We search 8 crystals of space group I-42d for a band gap of 1.30 eV, allowing 0.06 eV. One candidate at a time is calculated with PBEsol in GPAW. The structures used here come from an earlier relaxation with PBE.

For all candidates, the mean atomic mass is known in advance:

```
candidate,mean atomic mass (u)
AlAgTe2,97.5
ZnBeSe2,58.1
LiInTe2,94.2
SiGeN2,32.2
Zn2SiO4,31.8
MgHfN2,57.7
ZrSi2N4,29.1
Cd2SiO4,45.3
```

Earlier results for crystals of space group I-42d show that those with a higher mean atomic mass mostly have a smaller band gap. This guides the choice of the next candidate.

We start with AlAgTe2 and obtain 0.95 eV. Too low, so we move to a lower mean atomic mass. For LiInTe2, with 94.2 u, the result is 1.31 eV. The match is within the tolerance, so the search over crystals is complete.